# Choosing the biaxial strain in the (001) plane for LuAlNiRe (F-43m) to reach a set volume per atom

Which biaxial strain in the (001) plane gives LuAlNiRe (F-43m) a volume per atom of 15.980 Å³, within 0.030 Å³? To find out, we ran PET-MAD-S 1.6 calculations in UPET 0.3.1 at several settings. The available settings for this search are 0, +1.2, +2.4 and +3.6 %, so the answer has to be taken from these alone.

Starting at 0 %, we obtain 15.652 Å³. With the value too low, the choice of the next setting follows from the fact that stretching a crystal usually gives it more volume. Accordingly, +2.4 % is tried next, and it yields 15.999 Å³. The result is close enough to the target of 15.980 Å³, and the search stops after two runs.